## Search over biaxial strain in the (010) plane for a target band gap in MgCd4Te5 (Imm2)

This search looks for the biaxial strain in the (010) plane that brings the band gap of MgCd4Te5 (Imm2) to 0.805 eV within 0.020 eV. All runs use PBE in VASP 6.6.1. Only the settings 0, +1.2, +2.4 and +3.6 % were available for the runs.

The search begins at 0 %, with a result of 0.879 eV. A value above the target came from the very first run, which used an extreme setting. Only the settings on the opposite side are left, and +2.4 % is tried next, giving 0.673 eV. Linear estimation from the last two runs gives about +0.9 %. At +1.2 %, the closest setting available, the result is 0.792 eV. With this value inside the tolerance, the search stops after three runs.

The complete set of runs, in the order in which they were made, is given in the table below.

| strain (%) | band gap (eV) |
|---|---|
| 0 | 0.879 |
| 2.4 | 0.673 |
| 1.2 | 0.792 |